The aim here is an in-plane stress of 1.543 GPa for Cu3TeS3Cl (R3m), accurate to 0.200 GPa, and the setting to vary is the biaxial strain in the (0001) plane. All runs use PBE in VASP 6.6.1. The calculations are limited to a fixed set of settings, namely -1.6, -0.8, +0.8 and +1.6 %, and no values in between are available.

A first run at -1.6 % yields -1.559 GPa.

The value so far is too low. Since more stretching needs more tensile stress, the next setting should lie on the side this indicates, and so we take +0.8 %, which gives 0.766 GPa.

From a linear estimate based on the last two runs, the target should lie near +1.60 %. The run at +1.6 %, as close as the settings allow, gives 1.517 GPa.

This result is within the tolerance, so the search is finished.